We calculate the mean nearest-neighbour distance of Na2SeO4 (Fddd) with PBE+D3(BJ) in SIESTA 5.4.2 at several values of the strain along [001] under uniaxial stress until it equals 1.900 Å within 0.001 Å. The search is restricted to the settings 0, +0.8, +1.6 and +2.4 %.

A first run at 0 % yields 1.894 Å.

The current value is too low. As stretching a crystal usually moves its atoms apart, +0.8 % is the setting to try next. It gives 1.900 Å.

This matches 1.900 Å within the tolerance. The search ends after two runs.